At which share of Zn replaced by Hg does the lattice parameter c of ZnS (wurtzite) come to 6.557 Å, within 0.030 Å? We answer this with r2SCAN calculations in VASP. Only the settings 0, 25, 50, 75 and 100 % are available for runs.

Run 1 at 25 % gives 6.412 Å.
This falls short of the target. To learn the direction, we run at 0 % and get 6.246 Å.
By a straight line through the last two points, the target lies near 47 %. At 50 %, the closest available, the result is 6.572 Å.
This is close enough to the target, and the search ends after three runs.